Target: a band gap of 1.0 eV ± 0.1 eV, among 12 crystals that contain selenium. Each band gap is calculated individually with r2SCAN in GPAW. For all candidates, the mean atomic mass is known in advance:

| candidate | structure | mean atomic mass (u) |
|---|---|---|
| AlGaIn6Se8 | Amm2 | 88.6 |
| Li2MgGeSe4 | I-42m | 53.3 |
| Sn3Pb5Se8 | P2/m | 126.5 |
| Mg3ZnSe2S2 | P3m1 | 45.0 |
| Mg5Hg3SeS7 | P3m1 | 64.2 |
| Mg3HgTe2Se2 | Pmmm | 85.8 |
| Ge5Se4S | Immm | 71.1 |
| Bi4SeS3I4 | Pm | 126.6 |
| In2Se | Pn-3m | 102.9 |
| Pt2TeSe | P4/mmm | 149.2 |
| RbLiSe | P4/nmm | 57.1 |
| CdSe | P6_3/mmc | 95.7 |

In earlier results for crystals that contain selenium, the band gap is mostly smaller where the mean atomic mass is higher. The search relies on this within these crystals.

The first candidate is In2Se, with a band gap of 0.0 eV. That is too low, so a crystal with a lower mean atomic mass comes next: Ge5Se4S, with a mean atomic mass of 71.1 u. It gives 0.0 eV. The value falls short. Mg3ZnSe2S2, with a lower mean atomic mass of 45.0 u, is tried next and gives 2.7 eV. The last two results, on a straight line, reach the target at a mean atomic mass of about 61.4 u. We take Mg5Hg3SeS7 (64.2 u), the nearest remaining, and get 1.0 eV. This is the crystal the search was looking for.